# Determination of the pressure at which BaSnO3 (cubic perovskite) attains a given density

Calculations with rigid-ion Morse in LAMMPS are used to determine the pressure at which the density of BaSnO3 (cubic perovskite) equals 7.42 g/cm³, within 0.04 g/cm³. Calculations can be carried out at the following settings only: 0, 5, 10 and 20 GPa.

The first run, at 0 GPa, gives 7.19 g/cm³. It is known that pressure raises the density. With the current value too low, the setting is therefore moved to 5 GPa, and 7.41 g/cm³ is obtained. The required value, 7.42 g/cm³, is reproduced within the tolerance, and the search is concluded.